At which pressure does the product of resistivity and mean free path of In (I4/mmm) come to 6.88 ×10⁻¹⁶ Ω m², within 0.01 ×10⁻¹⁶ Ω m²? We find out with PBEsol in the unnamed plane-wave code. Only a fixed set of settings is available: 0, 0.5, 1 and 2 GPa.

Run one uses 0 GPa and yields 6.94 ×10⁻¹⁶ Ω m². The first run used a setting at one end of the range and gave a value that is too high. Only settings on one side remain. The next run therefore uses 1 GPa, which gives 6.80 ×10⁻¹⁶ Ω m². The linear estimate from the last two runs is about 0.43 GPa. The nearest setting we can use is 0.5 GPa. The result is 6.88 ×10⁻¹⁶ Ω m². This lies within the tolerance of the target, so the search ends.